## The share of S replaced by P that gives TaAgS3 (Cmcm) a chosen lattice parameter b

Here, PBE calculations in the unnamed code locate the share of S replaced by P that gives TaAgS3 (Cmcm) a lattice parameter b of 14.591 Å to within 0.010 Å. Runs are possible at 0, 5.56, 8.33 and 16.67 % only.

The initial setting is 5.56 %, and the result is 14.346 Å. That falls short of the target. To learn which way to go, a second run at 16.67 % follows and returns 14.585 Å. This lies within the tolerance, so the search stops here.